Setting the density of MgCd2S3 (P6_3mc) by pressure

Which pressure gives MgCd2S3 (P6_3mc) a density of 4.092 g/cm³? A deviation of up to 0.020 g/cm³ is accepted. The density is calculated with r2SCAN in GPAW 26.7.0. Calculations can be done for 0, 1.5, 3, 4.5 and 6 GPa and for no other setting.

A first calculation at 1.5 GPa gives 4.003 g/cm³.
Current value: too low. Because pressure raises the density, we move to 3 GPa. Result: 4.090 g/cm³.
Close enough to the target of 4.092 g/cm³. The search ends after two runs.